Goal: find one of 10 crystals that contain gallium with a mean nearest-neighbour distance of 2.42 Å, within 0.02 Å. Candidates are calculated one by one with PBEsol in VASP 6.6.1.

Candidates and their known mean atomic mass:

| candidate | structure | mean atomic mass (u) |
|---|---|---|
| GaCuO2 | R-3m | 41.32 |
| Al2Ga2As3P | P-4m2 | 56.14 |
| GaIn2Sb2P | Imm2 | 95.64 |
| TiGa5Fe2 | I4/mmm | 63.52 |
| Sc5ZrGaTe2 | Amm2 | 71.21 |
| Al3GaAs3P | Pmm2 | 50.80 |
| SrCaNbGaO6 | I-4 | 38.63 |
| GaS | Pnnm | 50.89 |
| Al4GaSb5 | Imm2 | 78.65 |
| Al3GaP4 | Cc | 34.32 |

For crystals that contain gallium, earlier results link the two properties. Those with a higher mean atomic mass mostly have a larger mean nearest-neighbour distance. The next candidate is chosen on this basis.

First we calculate GaCuO2. The mean nearest-neighbour distance is 1.88 Å.

This is too low. So a crystal with a higher mean atomic mass is next: Al4GaSb5, with 78.65 u. It gives 2.66 Å.

The last two results give a linear estimate: a mean atomic mass of about 67.16 u. Of the candidates left, TiGa5Fe2 is closest, at 63.52 u. It gives 2.52 Å.

A straight line through the last two results puts the target at a mean atomic mass of about 52.71 u. Among those left, GaS comes nearest (50.89 u). It gives 2.33 Å.

A straight line through the last two results points to a mean atomic mass of about 56.87 u. So Al2Ga2As3P, with 56.14 u, is next. This gives 2.43 Å.

This crystal is the match. The search took five runs.